Matching a wanted ionisation energy among films that contain barium

There are 10 films that contain barium to choose from. We want one with an ionisation energy of 4.914 eV, give or take 0.100 eV. Each candidate is calculated in turn with PBE0@PBE in GPAW 26.7.0. The atom positions and cell shapes come from an earlier relaxation with PBE. Earlier calculations supply one number per candidate: its band gap. The table gives these numbers.

```
candidate         crystal structure                     film  band gap (eV)
BaHgO2(11-20)                  R-3m                    4.2 Å          4.876
BaLaGaO4(100)                  I4mm                    7.9 Å          4.300
BaSb2O6(11-20)                P-31m                   10.8 Å          4.628
BaCl2(111)                 fluorite                   12.8 Å          7.340
BaSeS(010)                       Cc                    9.9 Å          2.946
BaBrCl(100)                  P4/nmm                    7.4 Å          6.669
BaSrS2(001)                       –  12 Å, Ba at the surface          3.919
Ba4In2Te2S5(100)             P4/mbm                    8.5 Å          3.658
BaGa2As2(010)                P2_1/c                   15.2 Å          1.671
BaMg2P2(11-20)                P-3m1                    8.8 Å          2.851
```

Earlier results for films that contain barium show a pattern. Those with a larger band gap mostly have a higher ionisation energy. This guides the choice of the next candidate. BaCl2(111) comes first. It gives 8.507 eV. Too high. Ba4In2Te2S5(100) has a smaller band gap, namely 3.658 eV, so it comes next. It gives 5.898 eV. Fitting a straight line to the last two results gives a band gap of about 2.269 eV. So BaMg2P2(11-20) is next, at 2.851 eV. Its result is 4.864 eV. This crystal is the one that was sought, and the search stops.